Target mean nearest-neighbour distance of CsY2AsC (P4mm) and the corresponding biaxial strain in the (001) plane

For CsY2AsC (P4mm), the biaxial strain in the (001) plane that brings the mean nearest-neighbour distance to 2.727 Å within 0.001 Å was sought through calculations with PBE in GPAW 26.7.0. Calculations can be performed only at the following settings: -1, -0.5, 0, +0.5 and +1 %.

The search was begun at +0.5 %, where 2.747 Å was obtained. The result up to this point was too high. This, together with the fact that stretching a crystal usually moves its atoms apart, led to 0 % being calculated next, and 2.741 Å was obtained. A linear estimate from the last two runs places the target near -1.17 %. The run was made at -1 %, the closest setting available, and gave 2.727 Å. This lies within the tolerance, and the search was ended after three runs.

The calculations described above are collected in the table that follows, in the order in which they were made.

```
strain (%),mean nearest-neighbour distance (Å)
0.5,2.747
0,2.741
-1,2.727
```